The search covers 8 crystals of space group R3m that contain nitrogen. Target: an elastic constant C12 of 93.4 GPa, within 3.0 GPa. Each run is one LDA calculation in VASP 6.6.1 for one candidate. The table lists the formation energy for each candidate. These values come from earlier calculations.

| candidate | formation energy (eV/atom) |
|---|---|
| MgSnN2 | −0.5202 |
| AlBAsN | −0.7253 |
| Al2PN | −0.8125 |
| AlBSbN | −0.3316 |
| HfSi4GeN8 | −1.1473 |
| ZnSiN2 | −0.8159 |
| B2PN | −0.4506 |
| YSc2AlN4 | −1.9721 |

We use a trend from earlier results. In crystals of space group R3m that contain nitrogen, the elastic constant C12 is mostly lower when the formation energy is higher. The first candidate is HfSi4GeN8. Its elastic constant C12 comes out at 145.8 GPa. Above the target. Next candidate: AlBSbN, with a higher formation energy of −0.3316 eV/atom. Result: 66.8 GPa. From a straight line through the two most recent points, a formation energy of about −0.6063 eV/atom is expected to meet the target. Among those left, MgSnN2 (−0.5202 eV/atom) is nearest, and its result is 95.1 GPa. So this is the crystal we were looking for.